### Screening crystals that contain germanium by maximum zone-centre phonon frequency without LO shift

Which of 11 crystals that contain germanium has a maximum zone-centre phonon frequency without LO shift of 311 cm⁻¹, to within 30 cm⁻¹? We calculate the maximum zone-centre phonon frequency without LO shift one candidate at a time with PBEsol in GPAW.

Each candidate's mean atomic mass is available in advance, as listed below.

```
candidate,mean atomic mass (u)
Si4Ge2SnC3 (P3m1),41.2
CsGeI3 (cubic perovskite),117.2
Ge7Sn (P-43m),78.4
Ge2SeS (P4/mmm),64.1
Ta2NbGe6 (C222),99.0
TiGe (zinc blende),60.2
Si3GeSnC3 (Cm),39.0
CsNaGeCl6 (F-43m),49.0
Ge3As4 (I-43d),73.9
Hf2GeSnO8 (P2/m),56.4
Mg4GeSn (P4/mmm),48.1
```

Earlier work on crystals that contain germanium shows that their maximum zone-centre phonon frequencies without LO shift mostly fall as their mean atomic masses grow, so the mean atomic mass of a candidate is a fair guide to its maximum zone-centre phonon frequency without LO shift. For Ge2SeS, the first candidate, the maximum zone-centre phonon frequency without LO shift is 130 cm⁻¹. This is too low, so we go to a crystal with a lower mean atomic mass: Mg4GeSn, whose mean atomic mass is 48.1 u. It gives 304 cm⁻¹. This crystal meets the target of 311 cm⁻¹, so the search stops after two runs.